We sought which of 11 films that contain rhenium has a surface energy of 3.588 J/m², within 0.100 J/m², calculating the surface energy one candidate at a time with PBEsol in Quantum ESPRESSO. The following table collects the mean nearest-neighbour distances of the candidates, which are known from earlier calculations.

| candidate | crystal structure | film | mean nearest-neighbour distance (Å) |
|---|---|---|---|
| AlRe2B2(110) | Cmmm | 11.7 Å | 2.0834 |
| MnAl2ReSn2(001) | P-4m2 | 6.1 Å | 2.6648 |
| ReTe2(001) | Pa-3 | 9.8 Å | 2.6260 |
| AgReO4(001) | I4_1/a | 8.5 Å | 1.8594 |
| ReW2(001) | Fmmm | 19.9 Å | 2.6711 |
| CsReN2F2(001) | C2/c | 9.2 Å | 1.9891 |
| ReMo2(100) | Fmmm | 4.7 Å | 2.5440 |
| Ba2LiReO6(110) | Fm-3m | 11.4 Å | 2.0607 |
| RuRe(10-10) | R-3m | 4.7 Å | 2.4425 |
| CsReO4(001) | I4_1/amd | 14.7 Å | 1.9545 |
| MgReN2(11-20) | P6_3/mmc | 5.8 Å | 2.0104 |

Earlier results for films that contain rhenium show that those with a larger mean nearest-neighbour distance mostly have a higher surface energy. This guides the choice among the candidates.

For the first candidate, AgReO4(001), the calculation gives 0.227 J/m². Since the result falls short of the target, we moved to a larger mean nearest-neighbour distance and calculated ReTe2(001) (2.6260 Å), obtaining 0.711 J/m². The value lies below the target, and the next candidate, ReW2(001), has a larger mean nearest-neighbour distance of 2.6711 Å. It yields 3.638 J/m². As this value agrees with 3.588 J/m² within the tolerance, this is the crystal sought, and the search ends here.